At which biaxial strain in its plane does the minimum direct gap of Bi3SbTe6 (single layer) come to 1.082 eV, within a tolerance of 0.004 eV? This is established through calculations with PBEsol using VASP. Calculations can be performed only at the following settings: 0, +0.8, +1.6 and +3.2 %.

A first calculation is carried out at +3.2 % and returns 1.029 eV.

A result below the target at the outermost setting leaves only one direction open for the search. The calculation proceeds to +0.8 %, which gives 1.090 eV.

The target is enclosed by the values obtained at +0.8 % and +3.2 %. A run at +1.6 %, situated between the two, produces 1.071 eV.

No available setting reproduces the target of 1.082 eV within the tolerance. It lies between the results for the neighbouring settings +0.8 % and +1.6 %, of which +0.8 % comes closer, giving 1.090 eV. A straight line through the two results reaches the target at approximately +1.14 %.